The aim here is to find the biaxial strain in the (0001) plane for which Ba3Sc2HfO9 (P-3m1) has an in-plane stress of -2.48 GPa, within 0.20 GPa, using r2SCAN calculations in VASP 6.6.1. Runs are limited to -1, -0.5, +0.5 and +1 %, and no intermediate settings are available.

We begin at +1 %, which gives 2.37 GPa.

Physically, more stretching needs more tensile stress. As the value so far is too high, the next run was made with +0.5 %, which yields 1.19 GPa.

Drawing a straight line through the two most recent points gives about -1.06 % for the target. The closest setting we can use is -1 %, and it yields -2.44 GPa.

This lies within the tolerance, and the search is complete after three runs in total.